At which pressure does CaHfAl2O6 (R32) reach a minimum direct gap of 3.948 eV, within 0.008 eV? This is determined by calculations with PBEsol in GPAW 26.7.0. Runs exist for 0, 3, 6, 9 and 12 GPa only. Other settings are not covered.

At 0 GPa, the first calculation yields 3.846 eV. 6 GPa is run second. The first run used an extreme setting and gave too low a value, which leaves only settings on one side. The value for 6 GPa is 3.933 eV.

The last step moved in the right direction but not far enough. The next run, at 9 GPa, gives 3.972 eV. Between 6 GPa and 9 GPa, which are neighbours in the set of settings, the result crosses 3.948 eV without coming within the tolerance. Closest: 6 GPa, 3.933 eV. Estimated position of 3.948 eV by linear interpolation: about 7.2 GPa.

Each run is given below, in the sequence in which it was carried out.

```
pressure (GPa)  minimum direct gap (eV)
0                                 3.846
6                                 3.933
9                                 3.972
```